Calculations with PBE in VASP serve to determine the biaxial strain in the (110) plane at which MnFeNi6 (P4/mmm) reaches a maximum atomic spin moment of 3.44 μB, within 0.01 μB. The accessible settings are limited to -2.4, -1.2, 0, +1.2 and +2.4 %, and no intermediate values can be run.

Starting at +1.2 %, the result is 3.40 μB. Since the value is too low and a single run gives no direction, a second run follows at -1.2 %, giving 3.34 μB.

Next, a linear estimate through the last two runs gives about +2.8 %, so the run is made at +2.4 %, the nearest available. It gives 3.44 μB. This meets the target of 3.44 μB within the tolerance, and no further runs are needed after three runs.